Task: find the biaxial strain in the (001) plane at which the minimum direct gap of MgO (rock salt) reaches 4.47 eV, within 0.02 eV. Each trial is a PBE calculation in Elk 10.4.9. The crystal structures were relaxed beforehand with PBEsol, a different method from the one used for these values. Runs can only be set up at the following settings: 0, +1, +2 and +3 %.

We start at 0 % and obtain 4.76 eV.

Since the starting setting was an extreme one and its result came out too high, the search can only move in one direction. Trying +1 % gives 4.61 eV.

Drawing a straight line through the last two results gives an estimate of about +1.9 %. We run at +2 %, the nearest available setting, and get 4.46 eV.

That is close enough to 4.47 eV to lie within the tolerance, so the search stops after three runs.